The biaxial strain in the (10-10) plane at which the volume per atom of LaYO3 (P3m1) reaches 15.34 Å³, within 0.01 Å³, is sought by calculations with MACE-MPA-0 in MACE 0.3.16. Only the settings 0, +0.75, +1.5 and +2.25 % are available for runs.

The initial calculation is performed at +1.5 % and yields 15.43 Å³.

The value obtained so far is too high. Since stretching a crystal usually gives it more volume, +0.75 % was run next, and 15.34 Å³ was obtained.

The target of 15.34 Å³ is thereby met within the tolerance. No further runs are needed.